A formation energy of −0.7675 eV/atom, to within 0.0300 eV/atom, is sought among 12 crystals that contain zinc. Each candidate in turn is calculated with revPBE in SIESTA 5.4.2.

For every candidate, the mean atomic mass is known in advance:

| candidate | structure | mean atomic mass (u) |
|---|---|---|
| ZrZnCu2S4 | I-4 | 51.5 |
| ZnCd3O4 | Pm-3m | 58.3 |
| Zn5Pb | R32 | 89.0 |
| LiZn3 | P6_3/mmc | 50.8 |
| YZnSiN3 | Cc | 37.4 |
| TiZn2Ni2Au | P4mm | 82.2 |
| Mg3ZnCd2O6 | C2/m | 38.3 |
| Zn6TeS5 | P3m1 | 56.7 |
| MgZnS2 | P3m1 | 38.5 |
| YZn | CsCl type | 77.1 |
| Ti2ZnPt | P4mm | 89.0 |
| Zn5Te4Se | C2/m | 91.6 |

Among crystals that contain zinc, a higher mean atomic mass has mostly gone with a higher formation energy in earlier results, and the choice of candidates is guided by this.

The first calculation, for Zn6TeS5, yields −0.6859 eV/atom.

This is too high, so the next candidate has a lower mean atomic mass: ZrZnCu2S4, with 51.5 u. It gives −0.7842 eV/atom.

The search therefore ends here, after two runs, with this crystal as the answer.